Among 11 crystals that contain titanium, we look for a volume per atom of 15.41 Å³, with a tolerance of 0.20 Å³. The volume per atom is calculated with PET-MAD-S 1.6 in UPET 0.3.1, one crystal after another. Below, each candidate is shown with its mean atomic mass, which is known beforehand.

```
candidate            mean atomic mass (u)
ZrHf2Ti2N5 (I4/mmm)                 61.40
TiTa2NbAl12 (Pmmm)                  51.65
TiAl2Ag (P4/mmm)                    52.43
TiV (WC type)                       49.40
MgTi2ZnO6 (R3)                      28.14
Ti3TaSi4 (Pm)                       54.61
ZrTiSi4 (P2/c)                      41.91
Ti3WO8 (P2/m)                       37.95
Ti2TaMo3 (P4/mmm)                   94.09
TiAg4S4 (I-42m)                     67.51
Ti4Ru2C3N3 (Pm)                     39.31
```

For crystals that contain titanium, earlier results suggest that the mean atomic mass and the volume per atom tend to rise together. That helps in choosing which candidate to try.

The search begins with Ti4Ru2C3N3. Its calculated volume per atom is 10.05 Å³.

We need a higher value, so we choose TiAg4S4 with its higher mean atomic mass of 67.51 u. It gives 22.07 Å³.

Linear estimation from the last two results points to a mean atomic mass of about 51.89 u. Next is TiTa2NbAl12, closest at 51.65 u, giving 15.65 Å³.

This is too high, so we go to a crystal with a lower mean atomic mass: TiV, whose mean atomic mass is 49.40 u. It gives 15.60 Å³.

This crystal is the one we were looking for.